This workflow searches 10 crystals that contain zinc for one whose band gap equals 1.14 eV to within 0.20 eV, calculating candidates one after another with PBE+D3(BJ) in GPAW. The geometries entering the workflow had already been relaxed using r2SCAN, not the method of the property calculations.

For all candidates the mean atomic mass is known in advance, as the following table shows.

```
candidate           mean atomic mass (u)
Zn4Se3S (Amm2)                     66.31
ZnBeHgTe3 (Cm)                    109.63
ZnSe (zinc blende)                 72.18
Mg2ZnSi2GeP6 (Cm)                  35.72
ZnSe (wurtzite)                    72.18
ZnTe (zinc blende)                 96.49
ZnBe2Cl6 (C222)                    32.90
Zn3CdHg2Se6 (Cm)                   98.63
ZnCd3Se4 (Pc)                      89.81
ZnF2 (P6_222)                      34.46
```

For crystals that contain zinc, a higher mean atomic mass has mostly been found together with a smaller band gap in earlier results. The search uses this to decide which candidate to calculate next.

Starting the search, ZnF2 is calculated first and gives 4.30 eV. This is too high, so the next candidate should have a higher mean atomic mass. The choice is ZnCd3Se4, whose mean atomic mass is 89.81 u, and it gives 0.70 eV. The result falls short of the target, so the search moves to ZnSe (zinc blende), whose mean atomic mass of 72.18 u is lower. It gives 1.33 eV. This crystal is therefore the one the search was looking for, and the search ends after three runs.